Which biaxial strain in the (100) plane puts the volume per atom of Co3Ni2Si10 (Immm) where we want it

The question is at which biaxial strain in the (100) plane the volume per atom of Co3Ni2Si10 (Immm) reaches 12.63 Å³, within 0.02 Å³. I answered it with SevenNet-l3i5 calculations in SevenNet. Only the following settings are available for the runs: -3, -2, -1 and 0 %.

The first run, at 0 %, gives 12.95 Å³.

At this point the result is too high. The physics helps here: stretching a crystal usually gives it more volume. So −2 % is the sensible next step, and it returns 12.75 Å³.

A straight line through the last two runs reaches the target at about −3.2 %. The nearest available setting is −3 %, which gives 12.64 Å³.

That meets the target within the tolerance, and the search ends here.